# Picking one crystal from crystals that contain selenium by its maximum zone-centre phonon frequency without LO shift

Goal: find which of 13 crystals that contain selenium has a maximum zone-centre phonon frequency without LO shift of 308 cm⁻¹, within 10 cm⁻¹. The maximum zone-centre phonon frequency without LO shift is calculated for one candidate at a time with PBEsol in VASP.

From earlier calculations, mean nearest-neighbour distance for each candidate is as follows.

```
candidate,structure,mean nearest-neighbour distance (Å)
Mg3CdSe3S,R3m,2.513
SrWSe4,I4_1/a,2.463
Ga2Se2S,Imm2,2.303
KLiH2Se2,P-4m2,2.012
CaBeSeS,P3m1,2.343
NaSbSeO,R3m,2.542
Pb3Se2S,P-3m1,3.004
Fe2SeS,P-6m2,2.311
Sn3TeSe2,I4/mmm,2.974
Al3CuAs2Se2,P-4m2,2.424
NiSe2,Pa-3,2.416
ZnHgTeSe,P2,2.551
CuSbSe2,R-3m,2.682
```

The choice follows earlier results for crystals that contain selenium: those with a larger mean nearest-neighbour distance mostly have a lower maximum zone-centre phonon frequency without LO shift. The first candidate is KLiH2Se2. Its maximum zone-centre phonon frequency without LO shift comes out as 2228 cm⁻¹. The value lies above the target. A larger mean nearest-neighbour distance is called for, and Sn3TeSe2, at 2.974 Å, gives 109 cm⁻¹. That is below the target, so the next candidate should have a smaller mean nearest-neighbour distance: CuSbSe2, whose mean nearest-neighbour distance is 2.682 Å. It gives 168 cm⁻¹. To raise the result, the next crystal has a smaller mean nearest-neighbour distance: ZnHgTeSe, at 2.551 Å. Its calculation gives 248 cm⁻¹. The last two results give a linear estimate of about 2.453 Å for the mean nearest-neighbour distance. Among the remaining crystals SrWSe4 is closest, at 2.463 Å. It gives 314 cm⁻¹. Found after five runs: this crystal is within the tolerance of the target value.